Here the search runs over crystals, not settings: 9 crystals of space group R32, each calculated in turn with G0W0@PBEsol in VASP, until one has a minimum direct gap of 7.777 eV within 0.200 eV. The crystal structures were relaxed beforehand with another method, PBE.

Each candidate's mean atomic mass is already available:

```json
[
  {"candidate": "ScGaO3", "mean atomic mass (u)": 32.5},
  {"candidate": "SiPbO3", "mean atomic mass (u)": 56.7},
  {"candidate": "MgSiO3", "mean atomic mass (u)": 20.1},
  {"candidate": "LaYAl2O6", "mean atomic mass (u)": 37.8},
  {"candidate": "GaInO3", "mean atomic mass (u)": 46.5},
  {"candidate": "PbTiO3", "mean atomic mass (u)": 60.6},
  {"candidate": "SnPbO3", "mean atomic mass (u)": 74.8},
  {"candidate": "ScAlO3", "mean atomic mass (u)": 24.0},
  {"candidate": "AlInO3", "mean atomic mass (u)": 38.0}
]
```

In earlier results for crystals of space group R32, the minimum direct gap mostly falls as the mean atomic mass rises, so a higher mean atomic mass points to a smaller minimum direct gap. This guides our choice.

First comes ScGaO3: 5.407 eV. The result is below the target, so we move to a lower mean atomic mass. The crystal MgSiO3, at 20.1 u, gives 7.728 eV. So this is the crystal we wanted, found after two runs.